At which volume per atom does the pressure of Tl (fcc) reach −1.5 GPa, within 0.2 GPa? I ran RPBE calculations in the unnamed plane-wave code to find out. The settings we could run are 29.491, 30.832, 32.172, 33.513, 34.853, 36.194 and 37.534 Å³. Nothing in between was computed.

At 33.513 Å³ the result is 0.0 GPa. A smaller volume means a higher pressure. Given that the value is too high, 36.194 Å³ is the sensible next setting, and it gives −1.2 GPa. Right direction, not far enough yet. Going on to 37.534 Å³ gives −1.6 GPa. That meets the target of −1.5 GPa within the tolerance. The search is finished.